Choice of number of layers for a target band gap in GaInSe2 (R3m)

Task: find the number of layers that brings the band gap of GaInSe2 (R3m) to 1.006 eV (tolerance 0.050 eV). Method: PBE+D3(BJ), program: VASP. Runs can be carried out at 1, 2, 3 and 4 layers and at no other setting.

At 1 layer, the first run yields 1.597 eV. The first run used a setting at one end of the range, and its value was too high. Only settings on one side remain, so the next run uses 2 layers. It gives 1.010 eV. The deviation from the target 1.006 eV is within the tolerance. The search ends here.